The question is which share of Sc replaced by Y gives ScN (rock salt) a Young's modulus of 404 GPa, allowing a deviation of 5 GPa. I answer it with VASP, at the r2SCAN+rVV10 level. The available settings are limited to 0, 25, 50, 75 and 100 %. No other settings can be run.

I start at 50 % and obtain 345 GPa. That is too low, and one run does not show which way to go, so I make a second run at 25 %. It gives 372 GPa. That moved toward the target without reaching it. I continue in the same direction to 0 % and get 405 GPa. With this value inside the tolerance, the search is complete after three runs. Interpolation between the runs puts exactly 404 GPa at about 0.8 %.